## Search among crystals of space group F-43m that contain oxygen for a specified effective hole mass

Which of 9 crystals of space group F-43m that contain oxygen has an effective hole mass of 0.324 mₑ, within 0.030 mₑ? The effective hole mass is calculated with r2SCAN in VASP, one candidate at a time. The geometries used here had been relaxed with PBEsol.

The table below lists the candidates together with their minimum direct gap, as obtained in earlier calculations.

```
candidate	minimum direct gap (eV)
BaSrTiPbO6	2.2
MgAl4CdO8	4.3
Li5BiO	0.7
MgZnAl4O8	5.2
Li5AsO	1.0
HgSO4	2.5
BaSrTiSnO6	3.6
Li5SbO	1.4
Li5PO	1.3
```

Among crystals of space group F-43m that contain oxygen, those with a larger minimum direct gap have mostly been found to have a larger effective hole mass as well. The choice is guided accordingly.

1. The first crystal calculated is Li5PO, with an effective hole mass of 0.443 mₑ.
2. As the value lies above the target, Li5AsO is selected, having a smaller minimum direct gap of 1.0 eV. It gives 0.345 mₑ.

The target, 0.324 mₑ, is met by this crystal, which is therefore the one sought.